We have 13 crystals that contain lithium and want one whose band gap is 2.04 eV, give or take 0.20 eV. The band gap is calculated with r2SCAN in VASP, one candidate at a time. For the geometry, we relied on structures relaxed earlier with PBEsol.

The table gives the known mean atomic mass of each candidate.

```
candidate,structure,mean atomic mass (u)
LiCl,wurtzite,21
LiAuTe4,P2/c,119
Li2Si2O5,Ccc2,17
LiC,Immm,9
Li3AgPCl,R3m,33
LiBi,P4/mmm,108
Li2AlInTe4,I-4,83
RbLi2CuS2,P-6m2,38
LiAl7,P-6m2,24
CaLi2PbO4,I-42m,41
Li2Nb3MnO8,R3m,34
Li2TaNb3In2N8,C222,51
Li4In2CoPd,R3m,53
```

Previous calculations on crystals that contain lithium show a pattern: where the mean atomic mass is higher, the band gap is mostly smaller. This steers our choice.

Starting with LiBi, we get a band gap of 0.00 eV.

Too low. Going to a lower mean atomic mass, we tried Li2AlInTe4 (83 u) and got 2.13 eV.

This meets the target: Li2AlInTe4 comes out at 2.13 eV, after two runs.